### Finding the biaxial strain in the (001) plane that gives TiNi2PtSi4 (Pm) the wanted volume per atom

I want to find the biaxial strain in the (001) plane at which TiNi2PtSi4 (Pm) has a volume per atom of 14.19 Å³, to within 0.01 Å³. The runs use PBE in the unnamed plane-wave code. The setup allows runs at -0.8, 0, +0.8 and +1.6 %, with no settings in between or beyond these.

At 0 % the result is 13.99 Å³.
So far the result is too low. It is known that stretching a crystal usually gives it more volume. That points to +0.8 % as the next setting, and it gives 14.09 Å³.
From the last two runs, a linear estimate gives +1.60 %. The closest setting available is +1.6 %, and it gives 14.19 Å³.
That is close enough to the target of 14.19 Å³, and the search stops after three runs.